Search for the strain along [110] under uniaxial stress that brings the band gap of Si4GeC5 (I-4) to 1.24 eV, within 0.02 eV, using PBE calculations in VASP 6.6.1. Geometries: taken from a prior relaxation with PBEsol. Possible settings for the runs: -3, -2, -1 and 0 % only.

At 0 % the result is 1.48 eV. An end setting was used first and its value is too high. Only one side is left to search, and -1 % comes next, with 1.37 eV. From a linear estimate the target lies at about -2.2 %. The run at -2 %, as near as is available, gives 1.24 eV. This is close enough to 1.24 eV, so the search ends here, after three runs.

For reference, the full list of runs, in the sequence they were done:

```
strain (%)  band gap (eV)
0                    1.48
-1                   1.37
-2                   1.24
```